# Screening crystals that contain carbon by minimum direct gap

One of 10 crystals that contain carbon is to be found whose minimum direct gap is 2.0 eV, to within 0.1 eV. TPSS calculations in VASP 6.6.1 treat one candidate at a time. All calculations use structures relaxed earlier with PBEsol. The table lists the known mean atomic mass of each candidate.

```
candidate           mean atomic mass (u)
Si3Ge2C5 (R3m)                      29.0
Si5SnC6 (P3m1)                      27.6
SnC2O6 (C222)                       26.5
TiSiC2 (R3m)                        25.0
SiC (zinc blende)                   20.0
Si4SnC5 (P3m1)                      29.1
Sr2Li2TeC (Pmn2_1)                  54.8
Sr6GeCO2 (Imm2)                     64.2
MgCO3 (R-3c)                        16.9
HfSiC2 (P3m1)                       57.6
```

Since earlier results for crystals that contain carbon mostly pair a higher mean atomic mass with a smaller minimum direct gap, the search is guided by the mean atomic mass.

For Si3Ge2C5, the first candidate, the minimum direct gap is 3.0 eV.

To lower the result, the next crystal has a higher mean atomic mass: Si4SnC5, 29.1 u, giving 2.5 eV.

The result is above the target. A higher mean atomic mass is needed, so Sr2Li2TeC (54.8 u) comes next and gives 0.6 eV.

After three runs, the search ends without a match. The results so far and the rule that guided the search put the wanted mean atomic mass between 29.1 u and 54.8 u, but no untried candidate falls in that range. The closest result was that of Si4SnC5, at 2.5 eV.